## ZrAgGe2 (P4/nmm): share of Ge replaced by Si required for a given density

We look for the share of Ge replaced by Si at which ZrAgGe2 (P4/nmm) has a density of 6.48 g/cm³, within 0.09 g/cm³. The runs use PET-OMAD-S in UPET 0.3.1. Admissible settings: 0, 37.5, 62.5, 75 and 100 %. No intermediate values can be computed.

Starting at 0 % gives 8.16 g/cm³. The first run lies at a limit of the range, and its result is too high. Only one direction is left. The run at 62.5 % gives 7.09 g/cm³. From the last two runs, a straight line puts the target near 98 %. Taking the closest setting, 100 %, gives 6.42 g/cm³. The tolerance is met, so no further run is needed.